This search covers 8 crystals of four elements. It seeks a band gap of 2.57 eV (tolerance 0.10 eV) and calculates it with mBJ in VASP for one candidate at a time. Structures were relaxed beforehand with r2SCAN. The candidates and their known mean atomic masses:

| candidate | mean atomic mass (u) |
|---|---|
| Zn2CdSeS2 (I-4m2) | 64.38 |
| CsAlC2O6 (R-3) | 27.99 |
| BaTi3Pb2O9 (Cmmm) | 55.95 |
| SiGeSn2O8 (C2) | 38.84 |
| MnGaSe2I (P2/m) | 81.90 |
| Zn4Te2SeS (P3m1) | 78.47 |
| LaSc5Al2O12 (Cm) | 30.48 |
| Sr2NiWO6 (I4/m) | 51.38 |

Among crystals of four elements, a higher mean atomic mass has mostly gone with a smaller band gap in earlier results, and the choice follows this. The first candidate is CsAlC2O6. Its band gap comes out at 6.88 eV. That is too high, so a crystal with a higher mean atomic mass is next: Zn4Te2SeS, at 78.47 u. It gives 1.77 eV. A straight line through the last two results puts the target at a mean atomic mass of about 70.57 u. Of those left, Zn2CdSeS2 comes nearest (64.38 u) and gives 2.78 eV. Outcome: no match. The results and the search rule set a window for mean atomic mass from 64.38 u to 78.47 u. No untried candidate lies in the window. The closest result was 2.78 eV, for Zn2CdSeS2.